Search of crystals that contain gallium for a given volume per atom

Target: volume per atom of 23.6 Å³, tolerance 0.7 Å³, among 14 crystals that contain gallium. Volume per atom is computed per candidate, using PBE in VASP.

Mean atomic mass is already known for all candidates:

```
candidate,structure,mean atomic mass (u)
Ga2SeS3,P4mm,52.43
GaO4,P-43m,26.74
GaSbTe2S,P3m1,95.75
KGa2,Immm,59.51
ScGa3P2,P4/mmm,52.68
GaIn2P3,I4/mmm,65.38
Al3Ga2P5,I-4m2,37.53
PrGa2Sb3,P-4m2,107.61
GaSe3,I4/mcm,76.66
Ga3PN2,P-3m1,44.69
Ta4Ga,P6/mmm,158.70
GaS3,P6_3/mmc,41.48
Sc3Ga2As,P6_3/mmc,58.21
Al2Ga3Sb3,P3m1,78.55
```

Guide for the selection: in earlier results for crystals that contain gallium, mean atomic masses and volumes per atom mostly rise together.

First candidate: GaSbTe2S. Volume per atom: 32.6 Å³.

This is too high, so a crystal with a lower mean atomic mass comes next: Ga3PN2, whose mean atomic mass is 44.69 u. It gives 12.2 Å³.

Linear estimate: mean atomic mass near 73.22 u. GaSe3, at 76.66 u, is nearest among those left and gives 23.2 Å³.

That matches the target of 23.6 Å³, so this crystal is the answer. Search closed after three runs.